We ask at which pressure the mean nearest-neighbour distance of Ti8Si5Ge3 (Cm) reaches 2.502 Å within 0.002 Å, and answer this with revTPSS calculations in VASP. We compute this quantity only at 0, 2, 4 and 8 GPa.

The search begins at 0 GPa, which yields 2.512 Å. So far the value is too high. The known trend that pressure usually brings the atoms closer together points toward 2 GPa, and the run there produces 2.502 Å. This result lies within the tolerance, and the search ends.